Which of 8 crystals that contain indium has a formation energy of -0.26 eV/atom, within 0.05 eV/atom? I worked through them one at a time with r2SCAN calculations in VASP.

I started from the mean atomic mass, which is known for all candidates:

| candidate | mean atomic mass (u) |
|---|---|
| In4Cu2AsPSe4 (C222) | 84.0 |
| InCd2Pd (F-43m) | 111.5 |
| Al3GaInSb5 (Cm) | 87.4 |
| In2Se2S (Cm) | 83.9 |
| AlGaIn2Sb4 (I-42m) | 101.7 |
| CuInS2 (P-4m2) | 60.6 |
| LaIn2BiO6 (Pmn2_1) | 67.4 |
| Sc3Al2InN6 (C2) | 32.3 |

I chose the next candidate using a trend from earlier results: for crystals that contain indium, a higher mean atomic mass mostly means a higher formation energy.

1. I started with LaIn2BiO6, which gives -2.20 eV/atom.
2. The value is too low, so InCd2Pd is tried next for its higher mean atomic mass of 111.5 u. It gives -0.17 eV/atom.
3. Linearly, the last two results point to a mean atomic mass of about 109.5 u. The nearest remaining crystal is AlGaIn2Sb4 with 101.7 u. It comes out at -0.23 eV/atom.

That matches -0.26 eV/atom, so this is the crystal I was after, found in three runs.